Search among 13 crystals that contain platinum for a Young's modulus of 243.43 GPa, within 6.00 GPa. Method: MACE-MPA-0 in MACE, one candidate per run. Earlier calculations give the following values of formation energy for the candidates.

```
candidate           formation energy (eV/atom)
PtW3 (Pm-3n)                            -0.046
Ni5Pt (P2/m)                            -0.016
GaCuPtAs (P3m1)                         -0.279
NbPt2 (I4/mmm)                          -0.675
MnNi2Pt (C2/m)                          -0.112
AlAgPt2Mo12 (P2/m)                      -0.012
Co3Ni8Pt (C2/m)                          0.000
NiPdPt2Si2 (P-4m2)                      -0.637
FeNi2Pt (Imma)                          -0.140
PtIrMo6 (Pm-3)                          -0.119
NiPtSi (P-62m)                          -0.556
TiNiPdPtSi4 (Pm)                        -0.516
CoCuPt2 (Pmmm)                          -0.116
```

Among crystals that contain platinum, a higher formation energy mostly goes with a higher Young's modulus, according to earlier results. The search uses this.

1. First candidate: PtW3. Its Young's modulus is 229.82 GPa.
2. Below target. Co3Ni8Pt, whose formation energy is higher at 0.000 eV/atom, gives 277.17 GPa.
3. By a linear estimate from the last two results, the target lies at about -0.033 eV/atom in formation energy. Next is Ni5Pt (-0.016 eV/atom): 244.32 GPa.

With a target of 243.43 GPa, this crystal meets the criterion, and no further crystals are needed.